## Screening crystals that contain copper for a target bulk modulus

The question is which of 12 crystals that contain copper has a bulk modulus of 138.04 GPa, within 6.00 GPa. I calculate the bulk modulus with PET-OMat-S in UPET, one candidate at a time.

The table below lists the volume per atom of each candidate from earlier calculations.

\begin{tabular}{lr}
\hline
candidate & volume per atom (Å³) \\
\hline
Cu2PbPN (P4/mmm) & 16.419 \\
BaNiCu2 (R3m) & 21.038 \\
Co4CuIrWMo (Pm) & 12.384 \\
Ni4CuAgSn2 (R-3m) & 14.024 \\
Al2NiCu2Rh3 (Fmm2) & 13.107 \\
Co3Cu (P-3m1) & 11.055 \\
Al3CoCuPt (P4mm) & 13.224 \\
Li2Cu2SnS4 (I-42m) & 20.008 \\
CoCu4 (C2/m) & 11.602 \\
LiCuBrCl (Pm) & 22.098 \\
Ni7CuC2 (P4/mmm) & 10.424 \\
CoCu4Ag (Cm) & 12.691 \\
\hline
\end{tabular}

Earlier results for crystals that contain copper show that those with a larger volume per atom mostly have a lower bulk modulus, and I use that to guide the choice.

I start with Al3CoCuPt, which gives 149.27 GPa. The value is too high. Next is Ni4CuAgSn2, with a larger volume per atom of 14.024 Å³, and it gives 140.31 GPa. This meets the target 138.04 GPa within the tolerance, and the search ends with this crystal.